Matching a target mean nearest-neighbour distance among crystals of space group P4/mbm

Using PET-OMat-S in UPET 0.3.1, we calculate the mean nearest-neighbour distance of 11 crystals of space group P4/mbm one after another until one reaches 1.7777 Å within 0.0600 Å. The table below lists the mean atomic mass of each candidate, which is known beforehand.

| candidate | mean atomic mass (u) |
|---|---|
| Sc2Au2Sn | 120.5 |
| La2InCu2 | 103.9 |
| Y2MgGe2 | 69.5 |
| CeB2C2 | 37.2 |
| YB2C2 | 26.9 |
| Hf3Si2 | 118.3 |
| CsSnI3 | 126.5 |
| CsPbI3 | 144.2 |
| Lu2Pd2Si | 118.2 |
| CsGeI3 | 117.2 |
| Lu2AgGe2 | 120.6 |

For crystals of space group P4/mbm, earlier results link a higher mean atomic mass to a larger mean nearest-neighbour distance in most cases, which directs the search.

1. Starting with Lu2Pd2Si, we find a mean nearest-neighbour distance of 2.7368 Å.
2. To bring the value down, we select CeB2C2, whose mean atomic mass of 37.2 u is lower, and obtain 1.7767 Å.

This crystal meets the requirement, and no further candidates need checking.